Among 13 crystals that contain silver, a crystal with a minimum direct gap of 1.1 eV, within 0.1 eV, was sought. Candidates were calculated one after another using r2SCAN in the unnamed code. Values of formation energy for each candidate, taken from earlier calculations, were as follows.

| candidate | structure | formation energy (eV/atom) |
|---|---|---|
| KNa2AgO2 | I4mm | −1.105 |
| SrZrAg2S4 | Cmm2 | −1.322 |
| LiAgCl2 | Pmn2_1 | −1.333 |
| AgAuO | Cmme | −0.122 |
| LaAgO2 | I4_1/amd | −2.306 |
| ZnCuAgSnS4 | I-4 | −0.539 |
| ZnAg2GeTe2Se2 | P1 | −0.302 |
| AgSbSe | Pnma | −0.130 |
| Ag3Br2Cl | P-3m1 | −0.577 |
| NaCdAgSiS4 | I-4 | −0.819 |
| LiTa2AgSe6 | R3 | −0.709 |
| KAg2AsO4 | I-42m | −1.149 |
| Mg2InAgS4 | I-42m | −1.130 |

Candidates were picked using a trend seen in earlier results for crystals that contain silver, where those with a higher formation energy mostly showed a smaller minimum direct gap.

The first calculation, for AgAuO, gave 0.9 eV.

The value was too low. The search moved to a lower formation energy with AgSbSe (−0.130 eV/atom), which gave 0.2 eV.

Contrary to the rule of thumb, AgSbSe moved the result away from the target. This showed that formation energy alone did not decide the outcome, and the search went on. Since the last result fell short of the target, LiTa2AgSe6 was tried next, as its formation energy of −0.709 eV/atom was lower. It gave 1.0 eV.

This crystal was within the tolerance of the target, and the search ended after three runs.